Which of these 14 crystals of space group Imm2 has a minimum direct gap of 0.470 eV, within 0.100 eV? I calculated the minimum direct gap with PBEsol in Quantum ESPRESSO 7.5, one candidate at a time. Before these calculations, the structures had been relaxed with PBE. Known mean atomic mass of the candidates:

```json
[
  {"candidate": "BaHfAl2O6", "mean atomic mass (u)": 46.6},
  {"candidate": "Cd5TeSeS3", "mean atomic mass (u)": 86.5},
  {"candidate": "AlGa2P3", "mean atomic mass (u)": 43.2},
  {"candidate": "NaLaZr2O6", "mean atomic mass (u)": 44.0},
  {"candidate": "Ga2InP3", "mean atomic mass (u)": 57.9},
  {"candidate": "ScAlInN3", "mean atomic mass (u)": 38.1},
  {"candidate": "Al3SbP2", "mean atomic mass (u)": 44.1},
  {"candidate": "BaZrAl2O6", "mean atomic mass (u)": 37.9},
  {"candidate": "Zn2BeTeS2", "mean atomic mass (u)": 55.2},
  {"candidate": "SrZrAl2O6", "mean atomic mass (u)": 32.9},
  {"candidate": "HfAl2PbO6", "mean atomic mass (u)": 53.6},
  {"candidate": "Sc2GeTe2Se2", "mean atomic mass (u)": 82.2},
  {"candidate": "Si2Sn", "mean atomic mass (u)": 58.3},
  {"candidate": "CaZn2TeS2", "mean atomic mass (u)": 60.4}
]
```

In earlier results for crystals of space group Imm2, the minimum direct gap is mostly smaller when the mean atomic mass is higher. This trend guides the choice.

First candidate: AlGa2P3, with 1.876 eV. That is too high, so next is a crystal with a higher mean atomic mass: CaZn2TeS2, with 60.4 u. It gives 0.744 eV. Since the result is above the target, I picked Sc2GeTe2Se2, with a higher mean atomic mass of 82.2 u. Its result is 0.448 eV. This crystal fits the target within the tolerance, and I stopped the search after three runs.